## AlGaIn2N4 (P3m1): the pressure for a given change in volume per atom

This search looks for the pressure that gives AlGaIn2N4 (P3m1) a change in volume per atom of -3.9 % ± 0.2 %. The runs are made with PBE in VASP 6.6.1. Results can be obtained at 3, 6, 9 and 12 GPa only.

The search starts at 12 GPa. The result is -6.9 %. The first run used an end setting. Its result is too low. So the remaining candidates all lie on one side. The run at 6 GPa comes next. It yields -3.8 %. This lies within the tolerance. The search ends after two runs. Interpolated between the runs, the setting for exactly -3.9 % is about 6.19 GPa.